Which of 11 crystals of three elements has a minimum direct gap of 0.557 eV, within 0.100 eV? To find out, we run PBEsol calculations in Quantum ESPRESSO 7.5, one candidate per run.

The table below lists the formation energy of each candidate, known from earlier calculations.

| candidate | formation energy (eV/atom) |
|---|---|
| Zn3CdF8 (C2/m) | -2.25 |
| Pb5Te4S (C2/m) | -0.41 |
| Zr3HfS8 (P-4m2) | -1.41 |
| Cd7Se2S5 (R3m) | -0.60 |
| Na2GeO3 (Cmc2_1) | -1.83 |
| ScInS2 (R-3m) | -1.35 |
| TaIrSn (half-Heusler) | -0.51 |
| K3Ca2Cl7 (I4/mmm) | -2.21 |
| NaTaN2 (R-3m) | -1.03 |
| ZnGeO3 (Amm2) | -1.57 |
| GaAlN2 (Pna2_1) | -1.07 |

Going by earlier results for crystals of three elements, those whose formation energy is higher mostly have a minimum direct gap that is smaller. That steers the next pick.

1. Our first calculation is for Zn3CdF8, which comes to 3.039 eV.
2. The value is too high. A crystal with a higher formation energy is taken next, GaAlN2 (-1.07 eV/atom), and gives 3.013 eV.
3. That is too high, so a crystal with a higher formation energy comes next: Pb5Te4S, with a formation energy of -0.41 eV/atom. It gives 0.527 eV.

Here we have it: this crystal is the one we wanted.